We searched for the share of Ag replaced by In at which the longitudinal speed of sound of YAg (CsCl type) equals 3.90 km/s to within 0.01 km/s. All runs used PBEsol as implemented in VASP. No setting other than 0, 33.3, 66.7 and 100 % is accessible to the calculations.

At 66.7 %, the first calculation gave 3.86 km/s. The value was too low, but one run cannot show the direction. We therefore ran a second calculation at 33.3 % and obtained 3.90 km/s. With 3.90 km/s at 33.3 %, the target was reached.